### Finding the pressure that gives Cu3Au4PdSn4 (C2/m) a target density

Runs with PET-OMat-S in UPET 0.3.1 are used to find the pressure at which the density of Cu3Au4PdSn4 (C2/m) equals 12.07 g/cm³ within 0.03 g/cm³. Calculations are available only at the following settings: 0, 1.5, 3 and 6 GPa.

The first run, at 3 GPa, gives 11.77 g/cm³. The value so far is too low. Since pressure raises the density, the next run moves to 6 GPa, which gives 12.08 g/cm³. Here the result meets the tolerance, and the search ends.